This section describes a search for the share of In replaced by Ga at which the calculated lattice parameter c of In2Se3 (P-3m1) equals 9.3860 Å within 0.0100 Å. All runs used r2SCAN+D3(BJ) as implemented in VASP 6.6.1. Runs are available at 0, 66.7, 83.3 and 100 % and at no other settings.

We began at 0 %, which yields 9.5407 Å.
Since the first run was made at an extreme setting and the value obtained was too high, the remaining settings all lie on one side. Of these, 66.7 % is the next, and it gives 9.3810 Å.
With the target of 9.3860 Å now matched within the tolerance, the search ends after two runs.
Exactly 9.3860 Å would be expected near 64.6 %, as estimated by interpolation between the runs.